# Selecting crystals that contain silicon by their volume per atom: a worked example

The question is which of 9 crystals that contain silicon reaches a volume per atom of 14.329 Å³, to within 0.400 Å³. Each candidate is calculated separately with PBEsol, using VASP. The table below lists the mean atomic mass of each candidate, which is already known.

| candidate | mean atomic mass (u) |
|---|---|
| CoIrSiGe (P2_1) | 88 |
| TiSi3O8 (Immm) | 22 |
| Fe4Co2SiGe (P-4m2) | 55 |
| Y2Al2SiGe (Amm2) | 55 |
| Si5Ge4Sn3 (P31m) | 66 |
| TiCo2RuSi8 (Pmmm) | 41 |
| ZrSi2GeO8 (I-4m2) | 29 |
| HfVNiSi2 (I-4m2) | 69 |
| TaSi4C5 (Imm2) | 35 |

For crystals that contain silicon, earlier results give a useful rule: when the mean atomic mass is higher, the volume per atom is mostly larger too. The choice below follows this rule.

First, TiSi3O8 is calculated. The result is a volume per atom of 8.510 Å³.

Too low. Following the rule of thumb, we pick TiCo2RuSi8, with a higher mean atomic mass of 41 u. The result is 13.646 Å³.

The value is short of the target, so a crystal with a higher mean atomic mass comes next. For Fe4Co2SiGe, with 55 u, the result is 10.876 Å³.

Against the expected tendency, Fe4Co2SiGe moved the result away from the target. The mean atomic mass alone does not determine the outcome. The search goes on. To raise the result, we choose a higher mean atomic mass. The candidate HfVNiSi2 (69 u) gives 14.264 Å³.

This result is within the tolerance, so this is the crystal being sought.